Which of 12 crystals of space group Imm2 has a density of states near the Fermi level of 0.28 states/eV per atom, within 0.01 states/eV per atom? We calculate the density of states near the Fermi level one candidate at a time with rev-vdW-DF2 in Quantum ESPRESSO.

For each candidate, the mean atomic mass is already available, as shown in the following table.

<table>
<tr><th>candidate</th><th>mean atomic mass (u)</th></tr>
<tr><td>Ge3C</td><td>57.48</td></tr>
<tr><td>AlPd3Pb2Br2</td><td>115.06</td></tr>
<tr><td>Si2SnC3</td><td>35.15</td></tr>
<tr><td>Si2GeC2</td><td>30.56</td></tr>
<tr><td>Ge3C2</td><td>48.38</td></tr>
<tr><td>Si4Ge2PbC3</td><td>50.08</td></tr>
<tr><td>SnC</td><td>65.36</td></tr>
<tr><td>Si3C2</td><td>21.66</td></tr>
<tr><td>Si4Ge2SnC3</td><td>41.23</td></tr>
<tr><td>Sn3C2</td><td>76.03</td></tr>
<tr><td>AlPt3Pb2I2</td><td>160.05</td></tr>
<tr><td>TaSi2C3</td><td>45.53</td></tr>
</table>

The choice of candidates was guided by earlier results for crystals of space group Imm2, in which a higher mean atomic mass mostly came with a higher density of states near the Fermi level.

The search starts with AlPt3Pb2I2, for which the density of states near the Fermi level is 0.39 states/eV per atom. To bring the result down, we choose a crystal with a lower mean atomic mass, AlPd3Pb2Br2 at 115.06 u, which gives 0.35 states/eV per atom. A linear estimate from the last two results places the target near a mean atomic mass of 36.33 u, so we take Si2SnC3, the closest remaining candidate at 35.15 u, which yields 0.27 states/eV per atom. This crystal therefore meets the target of 0.28 states/eV per atom, which completes the search after three runs.